Using PET-OMat-S+D3(BJ) in UPET, we look for the biaxial strain in the (100) plane at which ZrHf3Se8 (C2/m) reaches a strain normal to the plane of −1.07 %, allowing 0.10 % either way. Only a fixed set of settings is available for runs, namely -2, -1, +1 and +2 %.

We start at +1 % and get −0.48 %.

We know that a crystal that is stretched in a plane usually gets thinner across it. With the current value too high, that points toward +2 %, which comes out at −1.01 %. That lands within the tolerance, so we are done after two runs.